At which share of Sb replaced by As does the Debye temperature of BSb (zinc blende) reach 421.4 K, within 10.0 K? We answer this with PET-OMAD-S calculations in UPET 0.3.1. The accessible settings are restricted to 0, 25, 50, 75 and 100 %.

A first calculation at 75 % returns 556.8 K.
With the result above the target and only one point available, a run at 100 % tests the direction. It returns 621.8 K.
A linear estimate from the last two points places the target near 23 %. We run the closest setting, 25 %, and obtain 453.6 K.
From a straight line through the last two runs, the target lies near 11 %. Running at the nearest setting, 0 %, yields 426.2 K.
This lies within the tolerance, and the search ends after four runs.

All runs described above are listed below in the order performed.

```
share replaced (%)  elastic Debye temperature (K)
75                                          556.8
100                                         621.8
25                                          453.6
0                                           426.2
```